Finding the right pressure for the lattice parameter c of ZrPbN2 (P3m1)

We looked for the pressure that brings the lattice parameter c of ZrPbN2 (P3m1) to 6.7346 Å, with a tolerance of 0.0100 Å, using PET-OMAD-S+D3(BJ) in UPET 0.3.1. The runs were limited to 0, 1.5, 3, 4.5 and 6 GPa, so no other settings were available to us.

The first run, at 0 GPa, gives 7.0256 Å. So far the value is too high. We know that pressure usually shortens the lattice parameters, so the next step was 1.5 GPa, which gave 6.8536 Å. Drawing a straight line through the last two results puts the target near 2.5 GPa, so we ran the closest available setting, 3 GPa, and got 6.7340 Å. We stopped here, since this result is within the tolerance. In total the search took three runs.